Selecting from films with (11-20) faces that contain phosphorus by target ionisation energy

One candidate at a time, the ionisation energy of 11 films with (11-20) faces that contain phosphorus is calculated with PBEsol in VASP until one comes to 5.87 eV within 0.03 eV.

Earlier calculations give the following band gap for each candidate.

```json
[
  {"candidate": "GaBP2(11-20)", "crystal structure": "P3m1", "film": "7.0 Å", "band gap (eV)": 0.89},
  {"candidate": "Al4PN3(11-20)", "crystal structure": "P3m1", "film": "6.5 Å", "band gap (eV)": 1.42},
  {"candidate": "In3AsP2(11-20)", "crystal structure": "P3m1", "film": "10.5 Å", "band gap (eV)": 0.92},
  {"candidate": "In5As3P2(11-20)", "crystal structure": "R3m", "film": "8.5 Å", "band gap (eV)": 1.01},
  {"candidate": "AlGa4P2N3(11-20)", "crystal structure": "R3m", "film": "3.4 Å", "band gap (eV)": 2.33},
  {"candidate": "Cd2PCl(11-20)", "crystal structure": "P3m1", "film": "4.3 Å", "band gap (eV)": 1.95},
  {"candidate": "Al2GaInP4(11-20)", "crystal structure": "R3m", "film": "9.8 Å", "band gap (eV)": 0.95},
  {"candidate": "AlGa4P5(11-20)", "crystal structure": "R3m", "film": "3.8 Å", "band gap (eV)": 1.83},
  {"candidate": "In5As2P3(11-20)", "crystal structure": "R3m", "film": "4.2 Å", "band gap (eV)": 1.62},
  {"candidate": "ScInPN(11-20)", "crystal structure": "R3m", "film": "5.6 Å", "band gap (eV)": 0.98},
  {"candidate": "Al2AsP(11-20)", "crystal structure": "R3m", "film": "3.9 Å", "band gap (eV)": 2.02}
]
```

For films with (11-20) faces that contain phosphorus, earlier data link a larger band gap to a higher ionisation energy in most cases, and this steers the selection. First comes Al2GaInP4(11-20). Its ionisation energy is 5.49 eV. Below target. Next is In5As2P3(11-20), whose band gap is larger, at 1.62 eV. It returns 5.27 eV. Against the rule of thumb, In5As2P3(11-20) lands further from the target. The band gap alone does not decide the outcome, and the search goes on. As the value is below the target, Al2AsP(11-20) is chosen next for its larger band gap of 2.02 eV. It yields 5.85 eV. The search ends with this crystal, which meets the target after three runs.